**Finding the biaxial strain in the (0001) plane at which ZrHfS4 (P-3m1) has the desired strain normal to the plane**

Calculations with MACE-MPA-0+D3(BJ), run in MACE, are used to find the biaxial strain in the (0001) plane that gives ZrHfS4 (P-3m1) a strain normal to the plane of −0.4 % within 0.1 %. Only the settings -1.6, -0.8, +0.8 and +1.6 % are available for runs.

A first run is made at −0.8 %. It gives 0.5 %. The value obtained is too high. Physically, a crystal that is stretched in a plane usually gets thinner across it. The search accordingly proceeds to +0.8 %, with a result of −0.4 %. The target is −0.4 %, and this result falls within the tolerance. The search ends after two runs.